Adjusting the biaxial strain in the (001) plane to obtain the required strain normal to the plane in PtIrGe2 (Pmn2_1)

This section determines, by PET-OMat-S calculations in UPET, the biaxial strain in the (001) plane that brings the strain normal to the plane of PtIrGe2 (Pmn2_1) to 1.8 % with a tolerance of 0.2 %. Runs may be carried out at -1.6, -0.8, +0.8 and +1.6 %, and at no other settings.

A first calculation at -0.8 % returns 0.9 %. The value so far is too low. Since a crystal that is stretched in a plane usually gets thinner across it, the next setting lies on the side this indicates, and -1.6 % gives 1.8 %. The result is within tolerance, which concludes the search.